### The band gap across crystals of space group Pmc2_1 and how to hit a target

To find which of 9 crystals of space group Pmc2_1 has a band gap of 2.8 eV within 0.3 eV, we run HSE06@PBE calculations in GPAW 26.7.0, one candidate at a time. The geometries were taken from an earlier relaxation carried out with PBE. We already know the mean atomic mass of each candidate, collected in the table below.

```
candidate  mean atomic mass (u)
MgZnSn2O6                    42
LuNbO4                       55
MgCdSn2O6                    47
PbSnS2                       98
LiHO                          8
CaF2                         26
SrF2                         42
GaAlSb2                      85
GaAl3N4                      26
```

For crystals of space group Pmc2_1, a higher mean atomic mass has mostly gone along with a smaller band gap in earlier results. That trend guides which candidate to try.

The first candidate is GaAl3N4, with a band gap of 4.7 eV. Too high, so a higher mean atomic mass is called for. The next choice is MgCdSn2O6, at 47 u, and it yields 2.8 eV. This is the crystal we were looking for, so the search stops here.